A maximum zone-centre phonon frequency without LO shift of 725 cm⁻¹, within 30 cm⁻¹, is looked for among 14 crystals of space group P-6m2. Candidates are calculated singly with PBE+D4 in CP2K. From earlier calculations, the following values of mean nearest-neighbour distance are available for the candidates:

| candidate | mean nearest-neighbour distance (Å) |
|---|---|
| Al2SeS | 2.38 |
| In2SeS | 2.60 |
| AlBAs2 | 2.20 |
| GaInSe2 | 2.56 |
| GaBAsN | 1.90 |
| AlBN2 | 1.65 |
| GaTe | 2.56 |
| GaTlS2 | 2.49 |
| InBAsN | 2.02 |
| AlBAsN | 1.88 |
| AlBP2 | 2.09 |
| GaSe | 2.46 |
| InTe | 2.83 |
| La2Se2S | 2.90 |

Previous calculations on crystals of space group P-6m2 mostly show a lower maximum zone-centre phonon frequency without LO shift for those with a larger mean nearest-neighbour distance. The search was guided accordingly.

A first calculation for AlBN2 yields 1207 cm⁻¹. Too high a value is found, so the search moves to a larger mean nearest-neighbour distance. For AlBAs2, with 2.20 Å, 566 cm⁻¹ is obtained. Following a straight line through the last two results, a mean nearest-neighbour distance of about 2.06 Å should fit. AlBP2, with 2.09 Å, is the nearest remaining and gives 726 cm⁻¹. This crystal is therefore the one that was sought, and the search ends after three runs.